At which biaxial strain in its plane does the film height of Sb2S3 (single layer) reach 6.44 Å, within 0.01 Å? This was determined by PBEsol calculations in GPAW. Calculations are available only at -1, -0.5, 0, +0.5 and +1 %.

A first calculation at 0 % gives a value of 6.47 Å. A second run at -1 % is needed to find the direction, since the value so far is too high. It returns 6.54 Å. A straight line through the last two runs reaches the target at about +0.43 %. The nearest available setting, +0.5 %, gives 6.43 Å. The tolerance is satisfied with this run, which concludes the search after three runs.